Calculations with PET-OMat-S in UPET 0.3.1 are used to locate the biaxial strain in the (0001) plane at which the volume per atom of Al4Ni2AgRu (R-3m) equals 13.686 Å³ to within 0.030 Å³. Runs are available only at 0, +1.2, +2.4 and +3.6 %.

A first calculation at 0 % yields 13.493 Å³. The current value is too low, and stretching a crystal usually gives it more volume. This points to +2.4 % as the next setting. It gives 13.912 Å³. The last two results, joined by a straight line, point to about +1.1 %. We run the nearest available setting, +1.2 %, and obtain 13.693 Å³. This is within the tolerance, and the search ends.